# Worked example: a target band gap among crystals of space group C222 that contain phosphorus

Which of these 8 crystals of space group C222 that contain phosphorus reaches a band gap of 0.731 eV, within 0.050 eV? Candidates are calculated singly with PBEsol in GPAW. From earlier calculations, the candidates have the following values of formation energy.

| candidate | formation energy (eV/atom) |
|---|---|
| AlIn4BBi4P2 | 0.1706 |
| In3SbP2 | −0.1383 |
| In6AsP5 | −0.2183 |
| Zn3CdP8 | −0.1579 |
| Al3AsP2 | −0.5247 |
| Ga3AsP2 | −0.3538 |
| Al2B4PN5 | −0.7941 |
| In3As2P | −0.2067 |

Earlier results for crystals of space group C222 that contain phosphorus show that a higher formation energy mostly goes with a smaller band gap. This guides the choice.

First, In3As2P. Its band gap comes out as 0.000 eV.

Since the value is too low, Al3AsP2 follows, its formation energy being lower at −0.5247 eV/atom. It yields 1.218 eV.

A straight line through the last two results puts the target at a formation energy of about −0.3976 eV/atom. Of the crystals left, Ga3AsP2 comes nearest (−0.3538 eV/atom), and it gives 1.188 eV.

This is too high, so a crystal with a higher formation energy comes next: In6AsP5, with a formation energy of −0.2183 eV/atom. It gives 0.408 eV.

The results so far and the rule guiding the search place the formation energy of the wanted crystal between −0.3538 eV/atom and −0.2183 eV/atom. No untried candidate lies in this range, so the search ends without a match. The closest result was that of In6AsP5, at 0.408 eV.